We want to find the uniaxial strain along z at which MgTe (wurtzite) has a volume per atom of 33.19 Å³, give or take 0.05 Å³. To find it, we run PBEsol in the unnamed code. Runs exist for -3, -2.4, -1.8, -1.2, -0.6 and 0 %. Those are the only settings we can pick from.

Our first setting is 0 %, and it gives 33.39 Å³. The value so far is too high. We know that stretching a crystal usually gives it more volume, so the next setting should lie on the side that corrects this. That points to -1.2 %, which gives 32.99 Å³. A straight line through the last two results hits the target at roughly -0.60 %. The nearest setting to that is -0.6 %, which gives 33.19 Å³. That meets the target of 33.19 Å³ within the tolerance. The search took three runs in total.